Among 11 crystals of space group P3m1, we looked for one with a minimum direct gap of 2.296 eV, within 0.100 eV. The minimum direct gap was calculated with PBEsol in Quantum ESPRESSO 7.5, candidate by candidate.

Each candidate had a volume per atom from previous calculations. These values are listed below.

| candidate | volume per atom (Å³) |
|---|---|
| YAl3Ga2N6 | 11.87 |
| SiSn | 26.80 |
| Ca2BiCl | 34.12 |
| Mg3CdSeS3 | 23.95 |
| Sc2AlN3 | 12.95 |
| TiSi3O8 | 18.75 |
| LiScS2 | 18.99 |
| AlGa7P8 | 20.11 |
| Si3SnC4 | 11.66 |
| MgZn2S3 | 20.22 |
| In3AsP2 | 26.25 |

The choice followed earlier results for crystals of space group P3m1. In these, the minimum direct gap was mostly smaller where the volume per atom was larger.

First came Mg3CdSeS3. Its minimum direct gap was 2.042 eV. The value fell short, so we moved to a smaller volume per atom. MgZn2S3, at 20.22 Å³, gave 2.263 eV. The target was met by MgZn2S3, at 2.263 eV. That took two runs in all.